Among 10 crystals of space group Fm-3m, the one with a density of 12.6 g/cm³, within 0.5 g/cm³, was sought by calculating one candidate after another with PET-OMAD-S in UPET 0.3.1. Each candidate's mean atomic mass, available before the search, appears in the table below.

```
candidate,mean atomic mass (u)
Ag3Au,130.1
LaYSn6,117.5
Ba2TiSnO6,53.7
Rb2NaInF6,42.3
LaH3,35.5
CsRb3,97.3
W3Mo,161.9
ScTaGe2S6,56.4
Rb2InCuCl6,56.2
Pt7Sb,185.9
```

Earlier results for crystals of space group Fm-3m show that those with a higher mean atomic mass mostly have a higher density, and this guided the choice of candidates.

ScTaGe2S6 is taken first, and its density comes to 4.3 g/cm³.

Since the result lies below the target, the next candidate has a higher mean atomic mass. It is LaYSn6, at 117.5 u, and it gives 7.5 g/cm³.

As the result falls short of the target, W3Mo, with a higher mean atomic mass of 161.9 u, is calculated next and gives 17.2 g/cm³.

A linear estimate from the two latest results places the target near a mean atomic mass of 140.8 u, so Ag3Au, whose mean atomic mass of 130.1 u is the closest among those remaining, is next. It gives 12.9 g/cm³.

This crystal meets the target within the tolerance and ends the search.